I wanted to find the number of layers at which MoS2 (P6_3/mmc) had a band gap of 0.97 eV, to within 0.05 eV, and ran r2SCAN+rVV10 calculations in VASP to find it. The structures were not relaxed in these runs, as that had already been done with PBE+D3(BJ). The set of settings open to calculation was 1, 2, 3 and 5 layers, and nothing else.

I started at 2 layers, which gave 1.32 eV. The value was above the target, but a single run gave no direction, so I tried 3 layers as well. That gave 1.11 eV.

That moved in the right direction but fell short, so I went further, to 5 layers, which gave 0.96 eV. With that run inside the tolerance, the search was complete after three runs.